We determine the biaxial strain in the (11-20) plane at which the density of LiNbO3 (R3c) reaches 4.250 g/cm³ within 0.020 g/cm³, using PET-OMat-S calculations in UPET 0.3.1. Calculations are available only at the following settings: -3, -1.5, 0, +1.5 and +3 %.

At 0 %, the initial calculation yields 4.440 g/cm³.

The current value is too high. Since stretching a crystal usually lowers its density, the next run uses +1.5 % and gives 4.355 g/cm³.

The linear estimate is +3.4 %. The nearest setting, +3 %, is calculated next and gives 4.263 g/cm³.

This meets the target of 4.250 g/cm³ within tolerance, and the search stops.